The aim is to find, among 12 crystals of three elements, one with a volume per atom of 12.316 Å³ to within 0.500 Å³. Candidates are calculated one after another using PBE in VASP 6.6.1. The mean atomic mass is already known for every candidate and is listed below.

| candidate | structure | mean atomic mass (u) |
|---|---|---|
| Hf2N2O | Cmc2_1 | 80 |
| TiMoC | R3m | 52 |
| YAlO3 | P3m1 | 33 |
| Ge3SnSb4 | P-3m1 | 103 |
| TaW3Si8 | C2/m | 80 |
| LiSiPb | P6_3/mmc | 81 |
| YGa8Ni4 | I4/mmm | 68 |
| Ag2IF | R-3m | 90 |
| TaCdSe2 | P-6m2 | 113 |
| Sc2CdSe4 | P-42m | 74 |
| Zn4Se3S | Cm | 66 |
| TiSi5C6 | R3 | 22 |

Previous results show a trend within crystals of three elements: a higher mean atomic mass mostly goes with a larger volume per atom. The search uses this to choose. As a starting point, TaW3Si8 is calculated, giving a volume per atom of 13.934 Å³. A lower mean atomic mass is needed after this high result, and Sc2CdSe4, at 74 u, is calculated next, giving 30.544 Å³. For Sc2CdSe4, the result departs from the target instead of approaching it, so the mean atomic mass alone does not decide the outcome. The search goes on. Because the last result is too high, TiSi5C6 is chosen next for its lower mean atomic mass, 22 u. It yields 10.931 Å³. Joining the last two results by a straight line gives a mean atomic mass of roughly 26 u for the target. With a mean atomic mass of 33 u, YAlO3 is the closest of those left, and its result is 12.627 Å³. That crystal meets the target of 12.316 Å³, and the search stops here.